Here the task is to find, among 12 point defects in crystals that contain molybdenum, a crystal with a change in volume per atom of -1.031 %, within 0.100 %. The change in volume per atom is calculated in VASP 6.6.1 with r2SCAN+D3(BJ), candidate by candidate. The distance to the site's neighbours of every candidate is known from previous calculations and is collected in the following table.

```
candidate   crystal structure                      defect  mean distance to neighbours (Å)
Mo2TeSe3                P-6m2  Br-doped, cell of 36 atoms                            2.603
TaReMo2S8                Pmm2  Cl-doped, cell of 24 atoms                            2.497
W3MoSe8                 P-6m2  Te-doped, cell of 36 atoms                            2.704
Mo4TeSe4S3                 Pm   P-doped, cell of 24 atoms                            2.406
MoSe2                P6_3/mmc  Br-doped, cell of 24 atoms                            2.638
TiMoTe2Se2               P3m1  Bi-doped, cell of 24 atoms                            2.884
TiMoSe2S2                P3m1  Sb-doped, cell of 24 atoms                            2.950
WMoSe2S2                 P3m1  Sb-doped, cell of 24 atoms                            2.766
Mo2TeSeS2                P3m1   P-doped, cell of 24 atoms                            2.437
ReWMo2Se8                Imm2                     12.5% P                            2.409
Mo2SeS3                  Imm2  In-doped, cell of 24 atoms                            2.614
TaMoSe4                 P-6m2  Te-doped, cell of 24 atoms                            2.761
```

The choice of candidates rests on earlier results for point defects in crystals that contain molybdenum: in these, a larger distance to the site's neighbours usually comes with a larger change in volume per atom.

Sb-doped TiMoSe2S2 is taken first, with a result of 0.909 %.

This is too high, so a crystal with a smaller distance to the site's neighbours comes next: Sb-doped WMoSe2S2, with a distance to the site's neighbours of 2.766 Å. It gives 1.234 %.

The result for Sb-doped WMoSe2S2 moved away from the target, against the rule of thumb, so the distance to the site's neighbours is not all that counts. The search goes on. To bring the value down, a crystal with a smaller distance to the site's neighbours is needed. Br-doped Mo2TeSe3, with 2.603 Å, gives -0.964 %.

The search ends with Br-doped Mo2TeSe3, whose value of -0.964 % lies within the tolerance, after three runs.